Finding the biaxial strain in the (001) plane that gives ZrSn2Pb3O9 (Pmm2) a chosen mean nearest-neighbour distance

For ZrSn2Pb3O9 (Pmm2), the biaxial strain in the (001) plane is varied until the mean nearest-neighbour distance reaches 2.1385 Å within 0.0005 Å, with each run calculated by r2SCAN in the unnamed plane-wave code. At settings other than -0.5, 0, +0.5 and +1 %, no runs could be done.

Starting at 0 % gives a value of 2.1324 Å. Up to this point the value was too low. It is known that stretching a crystal usually moves its atoms apart, so the search moved to +0.5 % and obtained 2.1357 Å. From a straight line through the last two runs, the target should be reached near +0.92 %. The run at +1 %, the nearest available setting, gives 2.1387 Å. This is within the tolerance, so the search ended after three runs.